The question is which of 10 crystals of space group Fdd2 has a mean nearest-neighbour distance of 2.5796 Å, within 0.0400 Å. I calculate the mean nearest-neighbour distance with PET-MAD-S 1.6 in UPET, one candidate at a time. Here is the known mean atomic mass of every candidate.

| candidate | mean atomic mass (u) |
|---|---|
| CaSbBr | 80.6 |
| BaSbBr | 113.0 |
| ZrSiGe | 64.0 |
| HfP2S6 | 48.1 |
| NaLiH4N2 | 7.7 |
| In2O3 | 55.5 |
| Au2O3 | 88.4 |
| SrSbBr | 96.4 |
| ZrHfN2 | 74.4 |
| TiP2S6 | 33.6 |

I let earlier results for crystals of space group Fdd2 guide the choice. In those, the mean nearest-neighbour distance is mostly larger where the mean atomic mass is higher.

I start with TiP2S6, which gives 2.0664 Å.

The result falls short, so a crystal with a higher mean atomic mass comes next. For ZrSiGe (64.0 u) I get 2.6920 Å.

The linear estimate from the last two results points to a mean atomic mass of about 58.5 u. In2O3 is nearest among those left, with 55.5 u, and comes out at 2.1096 Å.

The search stops here. Going by the results and the rule that guides the search, the crystal we want has a mean atomic mass from 55.5 u to 64.0 u. No remaining candidate falls there, and the nearest value I find is 2.6920 Å, for ZrSiGe.